Here we look for the share of P replaced by As at which the lattice parameter a of LiZnP (half-Heusler) equals 5.78 Å, within 0.01 Å, based on PBEsol calculations in VASP. Runs are available only at the following settings: 0, 25, 50, 75 and 100 %.

The search starts at 0 %, which gives 5.67 Å.

Since the first value, taken at one end of the available settings, was too low, the remaining candidates all lie on a single side. Next comes 25 %, and it gives 5.73 Å.

From a straight line through the two latest results, the target should be reached at roughly 46 %. At 50 %, the nearest setting available, the result is 5.78 Å.

That is within the tolerance, so the search ends here.